Finding the pressure at which Ta2O5 (Cmmm) reaches a set lattice parameter b

Question: which pressure gives Ta2O5 (Cmmm) a lattice parameter b of 13.216 Å, within 0.006 Å? It is answered by runs with vdW-DF2 in SIESTA 5.4.2. Only the following settings are available: 0, 1.5, 3, 4.5 and 6 GPa.

Starting at 0 GPa, the result is 13.342 Å. Next step: 1.5 GPa, chosen because the value is too high and pressure usually shortens the lattice parameters. This run gives 13.307 Å. Drawing a straight line through the last two results puts the target at about 5.4 GPa, so 6 GPa is run next and gives 13.215 Å. This is within the tolerance, so the search ends here.

For reference, here are all the runs in the sequence in which they were made.

\begin{tabular}{lr}
\hline
pressure (GPa) & b (Å) \\
\hline
0 & 13.342 \\
1.5 & 13.307 \\
6 & 13.215 \\
\hline
\end{tabular}